The task is to find, among 12 films with (010) faces, a crystal whose electron affinity is 3.34 eV, within 0.10 eV. Each candidate is calculated in turn with PBE as implemented in CP2K 2026.2. Relaxation of the crystal structures had been carried out earlier, with PBEsol. The band gap of each candidate is known from earlier calculations and is listed in the following table.

```
candidate       crystal structure             film  band gap (eV)
Mg5Se2S3(010)                  Cm            6.1 Å           2.81
AlGaInN3(010)                  Cm            6.5 Å           1.28
Pt2GeCO2(010)                  Pc           10.8 Å           0.52
Li2HfO3(010)                 C2/c           13.4 Å           3.21
Ti2GeSnO8(010)               Immm            9.8 Å           0.90
HfTiO4(010)                P2_1/m            7.7 Å           3.89
SrTaNO2(010)               Pmc2_1           23.0 Å           1.43
LaSbO4(010)                  Pbcn           12.9 Å           2.62
Ge2SiN4(010)               P2_1/m            4.6 Å           0.50
Al5As3P2(010)                  Cm            7.9 Å           1.24
KHS(010)                   P2_1/m            7.3 Å           3.02
Si2Ge3Sn(010)                  Cm  4.0 Å, H-capped           2.02
```

Earlier results for films with (010) faces show a tendency for the electron affinity to be smaller when the band gap is larger. This is used to guide the selection.

We start with LaSbO4(010), which gives 2.48 eV.

Because this is too low, the search moves to SrTaNO2(010), a crystal with a smaller band gap of 1.43 eV. Its result is 4.15 eV.

A linear estimate from the last two results places the target near a band gap of 2.01 eV. The closest remaining candidate is Si2Ge3Sn(010) (2.02 eV), which yields 2.67 eV.

The search ends here without a match for the target of 3.34 eV. The results obtained so far, read alongside the guiding rule, indicate that the wanted crystal should have a band gap between 1.43 eV and 2.02 eV. No candidate that remains untried has a band gap in this interval. Of the crystals computed, Si2Ge3Sn(010) came closest, with a value of 2.67 eV.